The question for H2SeC4N (P2_1/c) is at which pressure its density reaches 2.48 g/cm³, within 0.01 g/cm³. We answer it with r2SCAN+D3(BJ)-ATM calculations in the unnamed code. We cannot choose the setting freely, because runs are possible only at 0, 0.5, 1 and 1.5 GPa.

The first run, at 0 GPa, gives 2.39 g/cm³. Our current result is too low. We know from physics that pressure raises the density. This points to 1 GPa as the next setting, and the calculation gives 2.55 g/cm³. Drawing a straight line through the last two results, we expect the target near 0.56 GPa. We run the closest available setting, 0.5 GPa, and obtain 2.48 g/cm³. With this value inside the tolerance, the search is complete after three runs.